Among 12 crystals that contain potassium, which one has a bulk modulus of 21.95 GPa, to within 2.00 GPa? Candidates are calculated one after the other with PET-OMat-S+D3(BJ) in UPET.

The mean nearest-neighbour distance of each candidate is known from earlier calculations and is listed below.

```
candidate           mean nearest-neighbour distance (Å)
K2S (antifluorite)                                 3.18
K4SnI6 (Pbam)                                      3.33
CsKSe3 (Cm)                                        2.83
K4MgNi3F12 (Im-3m)                                 2.18
K2MgMnF6 (C2/m)                                    2.19
K8SeS3 (Pm-3m)                                     3.20
K2Na2H4Se3S (Cm)                                   1.92
KLaBrN (R3m)                                       2.77
K2InAgF6 (Fm-3m)                                   2.33
K2MgSnF6 (C2/m)                                    2.27
RbKIBr (P4/mmm)                                    3.47
K3LiCr2O8 (P-3m1)                                  1.92
```

For crystals that contain potassium, previous results indicate that the bulk modulus is mostly lower where the mean nearest-neighbour distance is larger. The next candidate is chosen on this basis.

K4SnI6 is taken as the first candidate. The calculated bulk modulus is 13.23 GPa. As the result is too low, a candidate with a smaller mean nearest-neighbour distance is taken next. For K2S (3.18 Å), the calculation gives 20.66 GPa. This crystal meets the criterion, and no further candidates need to be examined.